The task is to find, among 10 crystals that contain tungsten, a crystal whose mean nearest-neighbour distance is 2.6547 Å, with a tolerance of 0.0300 Å. Each candidate is calculated in turn using SevenNet-l3i5 in SevenNet.

The mean atomic mass is already known for every candidate and is listed in the table below.

| candidate | mean atomic mass (u) |
|---|---|
| SrMnWO6 (P312) | 46.9 |
| FeW3B8 (P3m1) | 57.8 |
| W3MoSi6Ge2 (C2/m) | 80.1 |
| Ta3WN4 (Imm2) | 97.8 |
| VWGe (I4mm) | 102.5 |
| ZrHfWN3 (P3m1) | 82.6 |
| Hf4W2C3N3 (Pm) | 96.6 |
| Ti2WMoC4 (C2/m) | 52.9 |
| CrWCN (P3m1) | 65.5 |
| HfTaW4 (F-43m) | 182.5 |

Within crystals that contain tungsten, earlier calculations suggest that a higher mean atomic mass usually comes with a larger mean nearest-neighbour distance. That tendency guides which candidate is tried next.

For the first candidate, Hf4W2C3N3, the mean nearest-neighbour distance comes out at 2.1830 Å.

Since the value falls short of the target, the next candidate should have a higher mean atomic mass. This is HfTaW4, at 182.5 u, which yields 2.8234 Å.

That is too high, so the next candidate is a crystal with a lower mean atomic mass: VWGe, whose mean atomic mass is 102.5 u. It gives 2.6715 Å.

This is the crystal that was sought, so the search stops after three runs.